## Which of the crystals of space group P4/m that contain carbon has the wanted formation energy

The question is which of 8 crystals of space group P4/m that contain carbon has a formation energy of −0.474 eV/atom, within 0.020 eV/atom. The formation energy is calculated with MACE-MPA-0 in MACE 0.3.16, one candidate at a time. The volume per atom for each candidate, from earlier calculations:

| candidate | volume per atom (Å³) |
|---|---|
| CaHfB4C4 | 9.36 |
| CaTaB4C4 | 8.98 |
| CaZrB4C4 | 9.58 |
| LaScB4C4 | 10.28 |
| LaNdB4C4 | 11.21 |
| CaTiB4C4 | 9.34 |
| LaYB4C4 | 10.83 |
| CaMnB4C4 | 10.30 |

Earlier results for crystals of space group P4/m that contain carbon show that those with a larger volume per atom mostly have a lower formation energy. I used this to choose the candidates.

I started with CaTiB4C4. Its formation energy comes out as −0.191 eV/atom. Since the value is too high, the next choice is CaMnB4C4, whose volume per atom is larger at 10.30 Å³. The result is 0.041 eV/atom. Contrary to expectation from volume per atom, the result for CaMnB4C4 lies further from the target. The search continues with another candidate. Since the value is too high, the next choice is LaNdB4C4, whose volume per atom is larger at 11.21 Å³. The result is −0.485 eV/atom. This is the crystal in question. The search is finished after three runs.